At which share of Zr replaced by Ti does ZrRe2 (P6_3/mmc) have a transverse speed of sound of 2.076 km/s? A deviation of up to 0.008 km/s is accepted. The search uses PET-OMat-S calculations run in UPET 0.3.1. Calculations can be performed at 25, 50, 75 and 100 % and at no other setting.

At 100 %, the first run gives 1.903 km/s. Run 1 used the outermost setting. The value was below the target. Settings past this end do not exist. The search therefore continues inward with 75 %. This run gives 1.977 km/s.

A linear estimate from the last two runs gives about 42 %. The closest setting available is 50 %. The run there gives 2.033 km/s. Drawing a straight line through the last two runs puts the target at about 31 %. The run is made at 25 %, as close as possible. It gives 2.073 km/s. With 2.073 km/s, the run at 25 % matches the target of 2.076 km/s. No further runs are needed.